Which of 8 films with (100) faces has an ionisation energy of 8.324 eV, within 0.100 eV? The ionisation energy is calculated with HSEsol in VASP 6.6.1, one candidate at a time. Before these calculations, the structures had been relaxed with another method, PBEsol. From earlier calculations, the band gap is already known for each candidate:

| candidate | crystal structure | film | band gap (eV) |
|---|---|---|---|
| Pb4TeSe3(100) | C2/m | 21.4 Å | 0.927 |
| SiO2(100) | rutile | 10.5 Å | 6.612 |
| In2PN(100) | – | 8 Å, P at the surface | 1.597 |
| SiGeSn(100) | C2/m | 18.6 Å, H-capped | 0.866 |
| TiO2(100) | I4_1/amd | 7.5 Å | 3.828 |
| GaInP2(100) | Pmn2_1 | 6.0 Å | 1.753 |
| ZnHg2Te2Se(100) | Imm2 | 8.8 Å | 1.382 |
| HgCdTe2(100) | Pmn2_1 | 6.9 Å | 2.110 |

In earlier results for films with (100) faces, crystals with a larger band gap mostly show a higher ionisation energy. That is the rule used here to select candidates.

First, Pb4TeSe3(100) is calculated, giving 5.413 eV. Since the result is too low, we pick a crystal with a larger band gap, namely TiO2(100) (3.828 eV), and get 8.286 eV. This crystal matches the target of 8.324 eV within the tolerance, so it is the one we were looking for.